### Finding a wanted minimum direct gap within films with (010) faces

The target was a minimum direct gap of 2.430 eV, within 0.090 eV, among 12 films with (010) faces. Calculations used LDA in VASP, one candidate at a time. Values of mean nearest-neighbour distance for all candidates were available from earlier calculations and are tabulated below.

```
candidate,crystal structure,film,mean nearest-neighbour distance (Å)
ZrHfO4(010),Pmmn,5.3 Å,2.070
Li2TaNbN4(010),C2/m,6.1 Å,1.948
K2PtS2(010),Immm,13.7 Å,2.614
ZrO2(010),P2_1/c,10.4 Å,2.026
Si2N2O(010),Cmc2_1,8.2 Å,1.641
HfSiO4(010),Cmmm,12.9 Å,1.834
Na2SO4(010),Fddd,11.9 Å,1.701
Mg4CdO5(010),Immm,4.3 Å,2.103
Sb4Te3S3(010),C2/m,8.2 Å,2.575
AlIn2As2P(010),Cm,6.2 Å,2.442
SrLiSb(010),Pnma,7.1 Å,2.854
TiZnMoO6(010),Cm,3.7 Å,1.792
```

The choice of candidates followed a trend seen in earlier results for films with (010) faces: where the mean nearest-neighbour distance was larger, the minimum direct gap was mostly smaller. First, Na2SO4(010) was calculated. Its minimum direct gap came out as 4.567 eV. The result lay above the target. The next candidate, AlIn2As2P(010), had a larger mean nearest-neighbour distance (2.442 Å) and gave 0.854 eV. A linear estimate from the last two results placed the target near a mean nearest-neighbour distance of 2.127 Å. The closest candidate left was Mg4CdO5(010), at 2.103 Å, which gave 2.260 eV. A straight line through the last two results put the target at a mean nearest-neighbour distance of about 2.062 Å. Of the remaining candidates, ZrHfO4(010) came nearest (2.070 Å) and gave 2.431 eV. This crystal met the target, so the search stopped here.